Locating the pressure at which SrIBr (P4/nmm) reached the desired volume per atom

The question was at which pressure the volume per atom of SrIBr (P4/nmm) would reach 37.019 Å³, within 0.100 Å³. Calculations with PBE in VASP were used to answer it. Only the settings 0, 0.5, 1 and 1.5 GPa were open to calculation.

Starting at 0 GPa, the calculation gave 39.155 Å³. The value obtained so far was too high. Since pressure lowers the volume per atom, the next run used 0.5 GPa, which gave 38.392 Å³.

By a linear estimate through the last two points, the target lay at about 1.40 GPa. At 1.5 GPa, the nearest setting that could be used, the result was 37.078 Å³. This lay within the tolerance of the target, and the search ended there after three runs.

The complete record of runs, in the order in which they were made, is given in the following table.

| pressure (GPa) | volume per atom (Å³) |
|---|---|
| 0 | 39.155 |
| 0.5 | 38.392 |
| 1.5 | 37.078 |